# Search for a specified surface energy among films that contain indium

Which of 12 films that contain indium has a surface energy of 0.30 J/m², to within 0.03 J/m²? To answer this, the surface energy is calculated for individual candidates in turn, using MACE-MPA-0 in MACE.

Earlier calculations provide the mean nearest-neighbour distance for each candidate. These values are given in the following table.

| candidate | crystal structure | film | mean nearest-neighbour distance (Å) |
|---|---|---|---|
| Hf2InC(10-10) | P6_3/mmc | 8.6 Å | 2.434 |
| NbInO4(001) | P2/c | 10.4 Å | 1.967 |
| In2Te2S(010) | Cm | 4.3 Å | 2.564 |
| Sc3In2N5(010) | Immm | 9.1 Å | 2.245 |
| AlGaIn2P4(010) | Cm | 4.0 Å | 2.358 |
| InN(001) | rock salt | 14.1 Å | 2.331 |
| AlInCO(11-20) | P3m1 | 3.4 Å | 1.901 |
| InAgSe2(110) | I-42d | 6.4 Å | 2.583 |
| In5AsP4(100) | Imm2 | 4.2 Å | 2.524 |
| Ga3In2As5(11-20) | R3m | 8.3 Å | 2.509 |
| Al3In2P5(11-20) | R3m | 4.0 Å | 2.369 |
| GaIn2As2P(100) | Imm2 | 8.4 Å | 2.478 |

The selection relies on a trend seen in earlier results for films that contain indium: those with a larger mean nearest-neighbour distance mostly have a lower surface energy.

For In5AsP4(100), the first candidate, the calculated surface energy is 0.46 J/m². Since the result exceeds the target, the next candidate should have a larger mean nearest-neighbour distance. This is InAgSe2(110) (2.583 Å), which gives 0.29 J/m². The search is therefore complete, with this crystal as the result after two runs.